The aim was to find, among 13 crystals that contain lithium, a crystal with a mean nearest-neighbour distance of 2.0612 Å within 0.0400 Å. Calculations used MACE-MPA-0 in MACE, one candidate after another.

For each candidate, the table gives the known mean atomic mass.

```
candidate      structure  mean atomic mass (u)
Li8AlGaIn4As2       C2/m                  47.6
BaLi2GeSe4         I-42m                  67.5
LiLaTi2O6         P4/mmm                  33.8
Li4ZnAg2Ge           R3m                  47.7
NaLiTa2Se6          Cmmm                  86.6
Li4InAg3S4         P-43m                  49.5
Li8Se3S            Pm-3m                  27.0
Li3N            P6_3/mmc                   8.7
Li3PO4              Pnma                  14.5
Li3Ag3AsN           P3m1                  54.2
LiNiP3O9              R3                  21.6
LiInTe2             R-3m                  94.2
Li2Fe2AsP           P4mm                  38.6
```

The choice of candidates followed a trend from earlier results for crystals that contain lithium. In these, the mean atomic mass and the mean nearest-neighbour distance mostly rise together. Li4ZnAg2Ge was calculated first. It gives 2.6836 Å. The value is too high. The next candidate, Li3N, has a lower mean atomic mass of 8.7 u and gives 2.0526 Å. This is the crystal that was sought.